### A search of crystals that contain titanium for a given density of states near the Fermi level

Among 16 crystals that contain titanium, one is to be found whose density of states near the Fermi level equals 1.184 states/eV per atom within a tolerance of 0.040 states/eV per atom. The candidates are calculated one after another, with r2SCAN in the unnamed code.

The table below lists the volume per atom of the candidates, taken from earlier calculations.

| candidate | structure | volume per atom (Å³) |
|---|---|---|
| TiGa3 | P4/mmm | 16.654 |
| TiIr2W | P4/mmm | 14.893 |
| Ti3Co4Ag | R-3m | 12.829 |
| TiTa2NbN4 | I-4m2 | 10.391 |
| TiTa3C4 | P4/mmm | 10.895 |
| TiTaMo2 | Heusler | 16.191 |
| Ti2V2WMo | C2/m | 15.778 |
| TiAl5 | C2/m | 16.015 |
| TiVB2 | P4/mmm | 10.582 |
| TiAlCu | I4mm | 14.273 |
| ZrTiN2 | P4/mmm | 10.920 |
| HfTi2N | Cmmm | 14.824 |
| TiV2C2 | R-3m | 10.568 |
| TiP2 | P6/mmm | 14.616 |
| Ti3Ir | Pm-3n | 15.582 |
| TiTa | P-3m1 | 17.861 |

The selection is guided by earlier results for crystals that contain titanium, in which a larger volume per atom mostly accompanies a higher density of states near the Fermi level. The first candidate is TiTa2NbN4, and its density of states near the Fermi level is found to be 0.442 states/eV per atom. Since the result falls short of the target, the next candidate should have a larger volume per atom. Ti2V2WMo is chosen (15.778 Å³), and 1.157 states/eV per atom is obtained. This crystal meets the target within the tolerance, and no further candidates are examined after two runs.